# Density of Ni3Pd (Fm-3m) as a function of pressure

The aim is to find the pressure at which the density of Ni3Pd (Fm-3m) reaches 9.867 g/cm³, within 0.020 g/cm³. Calculations with SevenNet-0 in SevenNet are used to answer this. Because the runs were restricted to 0, 2.5, 5 and 7.5 GPa, intermediate settings are not considered here.

Starting at 0 GPa, the calculation returns 9.721 g/cm³. Given that pressure raises the density, and that the present value is too low, the setting 5 GPa follows. Its result is 9.986 g/cm³. The last two runs, joined by a straight line, point to roughly 2.8 GPa. Since 2.5 GPa is the nearest setting available, it is calculated next and gives 9.855 g/cm³. This lies within the tolerance, and the search ends.

Listed in the table that follows are all of the runs discussed above, from first to last.

```
pressure (GPa)  density (g/cm³)
0                         9.721
5                         9.986
2.5                       9.855
```